At what share of W replaced by Nb does the lattice parameter a of WSeS (Cm) reach 25.2957 Å, to within 0.0300 Å? In this example we answer that question with PBE+D3(BJ) calculations in VASP. We are limited to a fixed set of settings here, namely 0, 25, 50, 75 and 100 %, so no other values can be chosen.

Starting at 0 %, we obtain 25.6175 Å. Our first run sat at one end of the range of settings, and the value it gave was too high. The only way forward is towards the other end, so we try 25 % next and obtain 25.3003 Å. This lies within the tolerance, so the search is finished after two runs.